The question here is what pressure brings the lattice parameter a of TiNbMo4 (P2/m) to 2.756 Å, to within 0.001 Å. Calculations with PET-OMAD-S in UPET answer it. For this check, the available settings are 0, 1.5, 3 and 6 GPa, so the answer has to come from one of those.

Starting point 1.5 GPa, result 2.763 Å. Pressure usually shortens the lattice parameters. Given that the value is too high, 6 GPa is the sensible next setting, and it gives 2.743 Å. A linear estimate gives about 3.1 GPa. The closest available setting is 3 GPa, with 2.756 Å. That is within the tolerance, so the search stops here.

A summary of each run follows, listed in the order it was done.

| pressure (GPa) | a (Å) |
|---|---|
| 1.5 | 2.763 |
| 6 | 2.743 |
| 3 | 2.756 |